Finding the biaxial strain in the (100) plane that gives In2O3 (C2/m) the in-plane stress I want

The question is at which biaxial strain in the (100) plane the in-plane stress of In2O3 (C2/m) reaches 2.0 GPa, within 0.5 GPa, and PBEsol calculations in VASP are used to find it. The choice is restricted to -2, -1, +1 and +2 %, since those are the only settings at which runs can be made.

At -1 %, the first result is -2.5 GPa. The value so far is too low, and since more stretching needs more tensile stress, the next setting to try is +1 %, which gives 2.3 GPa. The result is within the tolerance, which ends the search after two runs.